For Ti3Nb3Al2C4 (P-3m1), the biaxial strain in the (10-10) plane is varied until the volume per atom comes to 13.00 Å³ within 0.05 Å³. Method: SevenNet-l3i5, program: SevenNet. Calculations can be carried out at -3, -1.5, 0, +1.5 and +3 % and at no other settings.

The search begins at 0 %, which gives 13.25 Å³. Because stretching a crystal usually gives it more volume, and the value obtained so far is too high, the search was moved to -1.5 %. This run gave 13.01 Å³. This is within the tolerance, and the search ends.